I need the pressure at which HfN (rock salt) has a lattice parameter a of 4.490 Å, with a tolerance of 0.005 Å. To find it I ran r2SCAN calculations in the unnamed code at several settings. I can run the calculation at 0, 5, 10 and 20 GPa and at no other setting.

At 0 GPa the result is 4.526 Å. The value so far is too high. Since pressure usually shortens the lattice parameters, I moved to 5 GPa, which gave 4.500 Å. That step went the right way but not far enough, so I moved on to 20 GPa. It gives 4.433 Å. Since the target falls between the values at 5 GPa and 20 GPa, I chose 10 GPa, which lies between them, and got 4.476 Å. No setting meets the target. The target of 4.490 Å lies between the results for 5 GPa and 10 GPa, which are neighbours, but neither is within tolerance. The closest is 5 GPa with 4.500 Å. A straight line between the two results reaches 4.490 Å at about 7.1 GPa.